Here's the question. We have 10 crystals of the Cu3Au type. Which one has a maximum atomic spin moment of 1.74 μB, within 0.06 μB? We calculate the maximum atomic spin moment with PBEsol in FLEUR MaX-R8.1, one candidate at a time. The geometries here were relaxed with r2SCAN first. These calculations used them as they were.

First, the density of states near the Fermi level of each candidate. These come from earlier calculations.

```
candidate  DOS within 0.2 eV of the Fermi level (states/eV per atom)
Mn3Si                                                           1.42
CoNi3                                                           1.54
TiCu3                                                           1.48
GaFe3                                                           0.53
Mn3Ge                                                           1.17
Mn3Pb                                                           1.39
Mn3Sn                                                           0.96
CrRh3                                                           0.97
FeNi3                                                           0.74
CoPt3                                                           1.43
```

Here is a useful trend. Among crystals of the Cu3Au type, when the density of states near the Fermi level is higher, the maximum atomic spin moment is mostly smaller. Earlier results show this. We follow it.

1. First candidate: CoPt3. Result: 2.02 μB.
2. That's above the target. We go for a higher density of states near the Fermi level: CoNi3, with 1.54 states/eV per atom. Result: 1.73 μB.

So this is the crystal we were looking for.